The question is at which biaxial strain in the (001) plane the volume per atom of NbWSi4 (C2/m) comes to 13.80 Å³, within 0.03 Å³. The runs use r2SCAN in VASP 6.6.1. The choice of setting is limited to -3, -2, -1 and 0 %.

Start at -3 %. The run gives 13.45 Å³. The value so far is too low. Since stretching a crystal usually gives it more volume, the next setting is -1 %. It gives 13.81 Å³. This is close enough. The search stops. Exactly 13.80 Å³ lies at about -1.06 %, interpolated between the runs.